### The biaxial strain in the (0001) plane needed for a set band gap of RbKSn2O3 (R-3m)

Goal: the biaxial strain in the (0001) plane at which RbKSn2O3 (R-3m) has a band gap of 2.24 eV, within 0.01 eV. Calculations with GLLB-SC in GPAW. The input structures are PBEsol relaxed structures. Settings other than -1, -0.5, 0, +0.5 and +1 % cannot be run.

At +0.5 % the result is 2.28 eV. Too high. A second run at +1 % shows which way to go. It gives 2.32 eV.

The last two points, joined by a straight line, give about 0.00 %. Closest available is 0 %, giving 2.25 eV. Done: 0 % gives 2.25 eV, close enough to 2.24 eV, in three runs.